The biaxial strain in the (010) plane is varied until the calculated volume per atom of HfTi3Si3Ge (Pm) comes within 0.030 Å³ of 15.103 Å³. All runs use PBEsol in GPAW 26.7.0. The setting can take only the values -1.6, -0.8, 0, +0.8 and +1.6 %, and no others are available for calculation.

The search begins at 0 %, where the result is 15.427 Å³. At this stage the result was too high. It is known that stretching a crystal usually gives it more volume. Accordingly, the search moved to −1.6 %, where the calculated value was 15.121 Å³. With 15.121 Å³ at −1.6 %, the target is met after two runs.